Finding the strain along [100] under uniaxial stress that gives AgMo (Cmmm) a chosen transverse strain

For AgMo (Cmmm), the transverse strain should reach 1.41 %, within 0.20 %. The task is to find the strain along [100] under uniaxial stress at which this happens. Each run is a PBEsol calculation in VASP. We were limited to runs at -3, -1.5, +1.5 and +3 %.

The first calculation is at +1.5 %. The result is -0.74 %.

So far the result is too low. Since a crystal that is stretched in one direction usually shrinks across it, the next setting should be -3 %. The run with -3 % gives 1.53 %.

This is within the tolerance. The search is complete.

Between the runs, an interpolation puts exactly 1.41 % at about -2.76 %.